**Tuning the minimum direct gap of S (P3_121) by varying the biaxial strain in the (11-20) plane**

Runs with LDA in ABINIT 10.8.3 were used to locate the biaxial strain in the (11-20) plane at which the minimum direct gap of S (P3_121) equals 2.02 eV to within 0.02 eV. Before these calculations, the structures had been relaxed with PBE+D3(BJ). Calculations can only be done at 0, +0.8, +1.6 and +2.4 %.

I started at +0.8 %, which gives 1.91 eV. Too low, and one result says nothing about the direction. The next run, at 0 %, gives 2.03 eV.

That is within the tolerance, so the search stops here. Between the calculated points, 2.02 eV would be hit at about +0.067 %.